We look for the biaxial strain in the (001) plane at which BiSbTe2Se (Cm) has a volume per atom of 31.05 Å³. A deviation of up to 0.08 Å³ is accepted. Each run is a PBE+D3(BJ) calculation with GPAW. Runs are only possible at 0, +1.5, +3 and +4.5 %.

At +4.5 %, the first calculation gives 32.11 Å³.

The last result is too high. The relevant physics is that stretching a crystal usually gives it more volume. +3 % lies on the side this suggests. Its result is 31.59 Å³.

A linear estimate from the last two points puts the target near +1.4 %. We run +1.5 %, the closest setting. It gives 31.07 Å³.

We have our setting. +1.5 % yields 31.07 Å³, within range of 31.05 Å³, after three runs.